Our target is a lattice parameter c of 5.0124 Å for InTlCo4 (P-6m2), within 0.0030 Å. We vary the pressure and calculate each setting with LDA in VASP. The answer has to come from a fixed set of settings, because runs are possible only at 0, 2, 4 and 6 GPa.

Our first setting is 4 GPa. It gives 4.9950 Å.

So far the result is too low. We know that pressure usually shortens the lattice parameters. This points us to 2 GPa, and the run there gives 5.0119 Å. We stop here: 2 GPa gives 5.0119 Å, close enough to 5.0124 Å, and the search takes two runs.